Determination of the biaxial strain in the (10-10) plane that gave In2Ag4BrCl5 (P3m1) the wanted minimum direct gap

The objective was a minimum direct gap of 1.46 eV (tolerance 0.01 eV) for In2Ag4BrCl5 (P3m1), adjusted through the biaxial strain in the (10-10) plane. Runs were done in VASP with PBE. Runs were possible only at -1, 0, +1 and +2 %.

Run one was done at +2 % and gave 1.36 eV. Since the first run was already at the limit of the range and gave too low a value, the remaining settings all lay in one direction. 0 % was selected next. Result: 1.48 eV.

A run at +1 %, between 0 % and +2 %, was made next because the target lay between their results. It gave 1.43 eV. The search ended without a match. 0 % and +1 % were adjacent settings whose results bracketed 1.46 eV, yet both fell outside the tolerance. 0 % came closest at 1.48 eV, and a straight line between the two results reached the target at roughly +0.4 %.